This memo records a search for the thickness of a film with (10-10) faces at which Nb2AlC (P6_3/mmc) reaches a mean nearest-neighbour distance of 2.305 Å, give or take 0.003 Å. All runs use MACE-MPA-0 in MACE. Only the following settings can be run: 5.4, 8.1, 10.8 and 13.5 Å.

A first calculation at 8.1 Å yields 2.291 Å.

Too low. A single run gives no direction, so I added a run at 5.4 Å and got 2.249 Å.

The change went the wrong way, so the next setting is 10.8 Å, on the opposite side. It yields 2.306 Å.

That is within tolerance, so I stopped there.